Using Quantum ESPRESSO 7.5 with rev-vdW-DF2, we search for the biaxial strain in the (0001) plane at which the mean nearest-neighbour distance of Ge2Sb2Te5 (P-3m1) equals 2.960 Å within 0.002 Å. Calculations are possible at -3, -2, -1 and 0 %, but not at any setting in between.

A first run at 0 % yields 2.993 Å. The current value is too high, and stretching a crystal usually moves its atoms apart. This points towards -2 %, where the result is 2.969 Å.

A straight line through the last two runs reaches the target at about -2.7 %. The nearest available setting is -3 %, which gives 2.959 Å. This result is close enough to the target, so no further runs are needed.